**Locating a wanted volume per atom among crystals that contain tin**

Here the question is which of 11 crystals that contain tin reaches a volume per atom of 11.6 Å³, within 0.6 Å³. We answer it by calculating one candidate after another with PBE in VASP 6.6.1.

For every candidate, the mean atomic mass is available beforehand and appears in the table below.

```json
[
  {"candidate": "SnP", "structure": "rock salt", "mean atomic mass (u)": 74.8},
  {"candidate": "La2AlPtSn2", "structure": "Imm2", "mean atomic mass (u)": 122.9},
  {"candidate": "Zn4SiGe2SnN8", "structure": "P1", "mean atomic mass (u)": 41.6},
  {"candidate": "Sc2Sn2Te4Se", "structure": "Cm", "mean atomic mass (u)": 101.9},
  {"candidate": "CuSn4", "structure": "Ccce", "mean atomic mass (u)": 107.7},
  {"candidate": "Pr3Mg2NiSn4", "structure": "Cmcm", "mean atomic mass (u)": 100.5},
  {"candidate": "Zr2SnN4", "structure": "Imma", "mean atomic mass (u)": 51.0},
  {"candidate": "SnPbTeS", "structure": "Pmmn", "mean atomic mass (u)": 121.4},
  {"candidate": "SnP", "structure": "P-3m1", "mean atomic mass (u)": 74.8},
  {"candidate": "CuAg2Sn", "structure": "P3m1", "mean atomic mass (u)": 99.5},
  {"candidate": "BaTi2SnO6", "structure": "P4mm", "mean atomic mass (u)": 44.8}
]
```

The choice follows a trend from earlier results for crystals that contain tin: those with a higher mean atomic mass mostly have a larger volume per atom. The search starts with BaTi2SnO6, whose volume per atom comes out at 13.9 Å³. That is too high, so the next candidate has a lower mean atomic mass: Zn4SiGe2SnN8, at 41.6 u. It gives 11.9 Å³. This meets the target of 11.6 Å³, so this crystal is the one sought.